Among 10 crystals that contain lead, one with an effective electron mass of 0.148 mₑ, within 0.020 mₑ, is sought. Candidates are calculated one at a time with PBEsol in GPAW.

Earlier calculations supply the following values of band gap:

```
candidate	structure	band gap (eV)
TiSnPb2O6	R3m	2.51
CaSn2PbO6	P4mm	1.35
PbCl2	P4_2/mnm	2.85
Sr2TiPbO6	P4mm	0.89
BaZr2PbO6	Cm	3.40
Cs4SnPbCl12	P4/mmm	1.63
CaMgPb2P4	I-4	0.51
SrSi2PbO6	P4/mmm	1.75
HfPbO3	I4/m	2.24
Cd2PbSe3	Imm2	1.41
```

Earlier results for crystals that contain lead show that those with a larger band gap mostly have a larger effective electron mass. This guides the choice.

The first result, for Cd2PbSe3, is 0.343 mₑ. The value is too high, so CaMgPb2P4 is tried next for its smaller band gap of 0.51 eV. It gives 0.112 mₑ. By a straight line through the last two points, the target lies at a band gap near 0.65 eV. The closest candidate left, Sr2TiPbO6 at 0.89 eV, yields 0.301 mₑ. The results so far and the rule that guided the search place the wanted band gap between 0.51 eV and 0.89 eV, but no untried candidate falls in that range. The closest result, after three runs, was that of CaMgPb2P4, at 0.112 mₑ.